This search covers 12 crystals that contain aluminium, and the aim is a static permittivity of 10.0 within 0.3. Candidates are calculated one by one with PBE+D3(BJ) in Quantum ESPRESSO.

Each candidate's band gap, known from earlier calculations, appears in the following table.

| candidate | structure | band gap (eV) |
|---|---|---|
| AlBPN | R3m | 0.774 |
| AlAs | zinc blende | 1.438 |
| AlCl3 | C2/m | 5.113 |
| AlPS4 | I222 | 2.254 |
| AlF3 | ReO3 type | 7.639 |
| AlSb | zinc blende | 1.217 |
| AlClO | Pmmn | 5.713 |
| AlIO | Pmmn | 2.147 |
| Al4SeS3 | P3m1 | 1.290 |
| AlP | zinc blende | 1.571 |
| AlPS4 | P-42c | 2.399 |
| AlB2PN2 | Cm | 0.613 |

Among crystals that contain aluminium, a larger band gap has mostly gone with a lower static permittivity in earlier results. The choice of candidates follows this trend. Starting with AlBPN, the calculation gives 9.6. Too low. Next comes AlB2PN2, whose band gap is smaller, at 0.613 eV, and its result is 9.8. After two runs, AlB2PN2 reaches 9.8 and so meets the target of 10.0.